The aim was to find the uniaxial strain along z at which the energy above the undeformed crystal of SiC (wurtzite) reached 3.0 meV/atom, within 0.8 meV/atom. This was determined by calculations with PBEsol in the unnamed code. The runs were restricted to the following settings: -3, -2.4, -1.8, -1.2 and -0.6 %.

The run at -1.8 % came first and gave 5.8 meV/atom. The result up to this point was too high. Because the energy rises as the crystal is deformed further, the setting was changed to -1.2 %. This gave 2.6 meV/atom. With 2.6 meV/atom at -1.2 %, the target of 3.0 meV/atom was met after two runs.